To determine the strain along [010] under uniaxial stress at which Li5PS4Cl2 (Amm2) attains a uniaxial stress of 0.64 GPa, within 0.06 GPa, a series of PBE calculations was carried out in Quantum ESPRESSO 7.5. Only the settings -1.5, -0.75, +0.75 and +1.5 % can be examined, as the runs are restricted to these values.

A first run at -1.5 % produces -0.62 GPa. It is known that more stretching needs more tensile stress. As the result so far was too low, the search continued with +0.75 %, yielding 0.30 GPa. A linear estimate based on the two most recent runs places the target near +1.58 %, so the next calculation is made at +1.5 %, the closest available setting. It yields 0.60 GPa. This lies within the tolerance, and the search ended there.